The task is to pick from 15 crystals of three elements the one whose formation energy is -0.53 eV/atom, to within 0.10 eV/atom. Each candidate in turn is calculated with r2SCAN, using VASP 6.6.1.

The mean nearest-neighbour distance of every candidate is known from earlier calculations. The table lists them.

```
candidate,structure,mean nearest-neighbour distance (Å)
Ga2SbP,Cm,2.4469
LiCo6P4,P-6m2,2.2343
LaScO3,cubic perovskite,2.1953
Si4Ge5Sn,I-4m2,2.4355
Nb6AlPb,Pm-3,2.6273
Co6WMo,P-6m2,2.4820
AgSn2As2,R-3m,2.7446
Cu3Ag3Sn2,R3m,2.7241
Si7SnC8,P3m1,1.8951
Zr3Si3N8,R3,1.8023
Al5As2P3,R3m,2.3893
BiSbTe3,R3m,3.0676
BeWO4,F-43m,1.6420
ZnSnS2,Pmmm,2.6158
MgZn3O4,Amm2,1.9444
```

Earlier results on crystals of three elements show mean nearest-neighbour distance and formation energy rising together in most cases. So a larger mean nearest-neighbour distance points to a higher formation energy.

The first calculation, for LaScO3, gives a formation energy of -3.69 eV/atom.

The value is too low. Next comes BiSbTe3, whose mean nearest-neighbour distance is larger, at 3.0676 Å. It gives 0.04 eV/atom.

That is too high. So we take a crystal with a smaller mean nearest-neighbour distance: AgSn2As2, at 2.7446 Å. It gives 0.02 eV/atom.

This lies above the target. We move to a smaller mean nearest-neighbour distance and pick ZnSnS2 (2.6158 Å). It gives -0.47 eV/atom.

The target was -0.53 eV/atom, and this crystal meets it. We stop after four runs.